One candidate at a time, the static permittivity is calculated with PBE+D3(BJ) in VASP until one of 9 crystals of space group P2/m gives 6.07 within 0.20. Earlier calculations give the following band gap for the candidates.

```
candidate  band gap (eV)
ScAgBr4              1.3
CaCdH4O4             2.7
MgZnI4               2.0
CaMgCl4              5.0
ZnCdCl4              3.7
Mg2Br3Cl             4.6
MgCdCl4              3.8
SnPbI4               1.9
ScAgCl4              1.7
```

Earlier results for crystals of space group P2/m show that a larger band gap mostly goes with a lower static permittivity. This guides the choice of the next candidate. First candidate: CaMgCl4, with a static permittivity of 5.69. Since the value is below the target, MgCdCl4 follows, with its smaller band gap of 3.8 eV. It gives 6.30. Linear estimate from the last two results: band gap about 4.3 eV. Closest remaining candidate Mg2Br3Cl (4.6 eV) gives 5.99. The target was 6.07, and this crystal meets it. Search stopped after three runs.